Selection among crystals with the cubic perovskite structure by formation energy

One of 12 crystals with the cubic perovskite structure is to be identified whose formation energy comes to −3.25 eV/atom, within 0.08 eV/atom. The candidates are calculated in turn with PBE in GPAW 26.7.0. Values of the volume per atom are available for every candidate from prior calculations. They are given in the table.

```
candidate  volume per atom (Å³)
NaPbI3                    51.26
LaAlO3                    11.14
TlNiF3                    14.20
YTiO3                     11.75
KTiH3                     12.65
CsPbF3                    23.47
CsPbI3                    52.56
RbSnBr3                   40.65
SrNbO3                    13.34
PbTiO3                    12.50
CsSnBr3                   40.70
RbHgBr3                   36.06
```

Earlier results for crystals with the cubic perovskite structure show that those with a larger volume per atom mostly have a higher formation energy. This guides the choice of the next candidate. For RbHgBr3, the first candidate, the calculation gives −1.06 eV/atom. The result exceeds the target. The next candidate is therefore LaAlO3, whose volume per atom is smaller at 11.14 Å³. Its result is −3.25 eV/atom. With this result the search among the crystals is complete, after two runs.